The search covers 11 crystals of space group R3m that contain nitrogen and looks for a density of states near the Fermi level of 0.22 states/eV per atom, allowing 0.01 states/eV per atom. Candidates are calculated singly with LDA, using VASP 6.6.1.

For each candidate, the volume per atom is known from previous calculations. The values are as follows.

| candidate | volume per atom (Å³) |
|---|---|
| TaNbCN | 10.68 |
| Hf2NbCr2N5 | 9.76 |
| TaMoN | 12.29 |
| HfNbCN | 11.08 |
| In4Sb2AsN | 27.02 |
| TiNbCN | 10.04 |
| TiVCN | 8.89 |
| HfVCN | 10.00 |
| Ga4Sb2AsN | 22.02 |
| HfTaCN | 11.05 |
| Al4Sb2AsN | 22.01 |

Among crystals of space group R3m that contain nitrogen, earlier results show that those with a larger volume per atom mostly have a lower density of states near the Fermi level. This guides the choice of the next candidate.

Starting the search, HfTaCN is calculated first and gives 0.29 states/eV per atom. This is too high, so the next candidate should have a larger volume per atom. The choice is TaMoN, whose volume per atom is 12.29 Å³, and it gives 0.58 states/eV per atom. The result for TaMoN moved away from the target, against the rule of thumb, which shows that volume per atom is not all that matters. The search continues. Since the result lies above the target, a crystal with a larger volume per atom is taken next: In4Sb2AsN, at 27.02 Å³, which gives 0.22 states/eV per atom. This crystal is therefore the one the search was looking for, and the search ends after three runs.